This search looks among 10 crystals of four elements for a density of 5.5 g/cm³, within 0.2 g/cm³, calculating one candidate at a time with PBE in the unnamed plane-wave code.

For every candidate, the mean atomic mass is known in advance:

| candidate | mean atomic mass (u) |
|---|---|
| Ti4Al2CN (P-3m1) | 33.93 |
| Cd10Te8SeS (Cm) | 112.80 |
| ZrTaIr2Si2 (Pmn2_1) | 118.80 |
| LaYNb2O8 (C2) | 45.13 |
| Mg2SiSnO6 (R3) | 29.14 |
| GePb4Te2Se3 (Cm) | 139.35 |
| KZr2BiO6 (C2/m) | 52.65 |
| CaHf2SnO6 (Amm2) | 61.18 |
| CaMgZr2P4 (P4/mmm) | 46.34 |
| Ti2TaNbMo4 (P2_1/m) | 94.17 |

In earlier results for crystals of four elements, crystals with a higher mean atomic mass mostly show a higher density, and the candidates are chosen accordingly.

The first candidate is GePb4Te2Se3, with a density of 7.4 g/cm³.

Too high. Next comes Cd10Te8SeS, whose mean atomic mass is lower at 112.80 u, and it gives 5.4 g/cm³.

This is within the tolerance of the target, so this crystal is the one sought.